## Picking a crystal by its transverse speed of sound from crystals of space group C2

We search 12 crystals of space group C2 for one with a transverse speed of sound of 2.26 km/s, allowing 0.07 km/s either way. Each candidate is calculated on its own, with MACE-MPA-0+D3(BJ) in MACE 0.3.16. The table below lists the volume per atom for each candidate, taken from earlier calculations.

```
candidate    volume per atom (Å³)
SiSn2PbO8                   13.84
AlGaP2Se8                   25.41
Hf3Si3N8                    11.54
LaYTa2O8                    13.08
LaScSi2O7                   12.81
ScHf2AlO7                   12.46
Si3SnO8                     15.14
LuYSi2O7                    12.84
ZnCdP2O7                    11.67
Y2ScCu2AgO6                 15.01
K2BiSbO4                    18.59
Si2CO6                      10.46
```

Earlier results tell us something useful about crystals of space group C2: when the volume per atom is larger, the transverse speed of sound is mostly lower. This guides which candidate we pick.

1. The first candidate is LaScSi2O7, which gives 3.76 km/s.
2. To bring the value down, we go to a crystal with a larger volume per atom: K2BiSbO4, at 18.59 Å³. This gives 1.92 km/s.
3. Too low. So we look for a smaller volume per atom and choose Si3SnO8, at 15.14 Å³. Its result is 2.81 km/s.

This search ends without finding the crystal we wanted. According to the results so far and the rule we used to choose candidates, its volume per atom should lie between 15.14 Å³ and 18.59 Å³. None of the untried candidates has a volume per atom in that range. Over all three runs, the closest result was the one for K2BiSbO4, at 1.92 km/s.